For Li2Se (antifluorite), the strain along [111] under uniaxial stress was varied to bring the basal-plane lattice thermal conductivity at 300 K to 10.92 W/(m K), within 0.04 W/(m K). Each run was a PBEsol calculation in ABINIT. Calculations could be done only for the settings -2, -1, +1 and +2 %, and no values between or beyond these were available.

The search began at +1 %, with a result of 10.08 W/(m K). The value was below the target. Since one run could not show the direction, a second run was made at -1 %, which gave 10.84 W/(m K).

The last step had not gone far enough, although the direction was correct. The next run, at -2 %, gave 10.95 W/(m K). As this was close enough to 10.92 W/(m K), the search was finished.